Which of 9 crystals of space group P-6 has a density of 12.88 g/cm³, within 0.30 g/cm³? The density is calculated with MACE-MPA-0 in MACE, one candidate at a time.

The known mean atomic mass of the candidates is as follows.

```
candidate	mean atomic mass (u)
Ni6SiGeSn	63.51
Ta2NbV3N6	57.64
Pd6SiGeSn	95.33
Pt6SiGeSn	154.43
Pd3Ir3Si2Ge	113.86
Pd3Ru3Si2Ge	83.47
Hf3Si3N8	52.27
Ta3Ir3SiGe2	143.65
Ni6As2P	59.22
```

Earlier results for crystals of space group P-6 show that those with a higher mean atomic mass mostly have a higher density. This guides the choice of candidate.

The first candidate is Pd3Ru3Si2Ge. Its density comes out at 9.73 g/cm³. The value falls short of the target. A higher mean atomic mass is called for. Pd3Ir3Si2Ge has 113.86 u and gives 13.04 g/cm³. This crystal meets the target of 12.88 g/cm³. No more candidates need testing.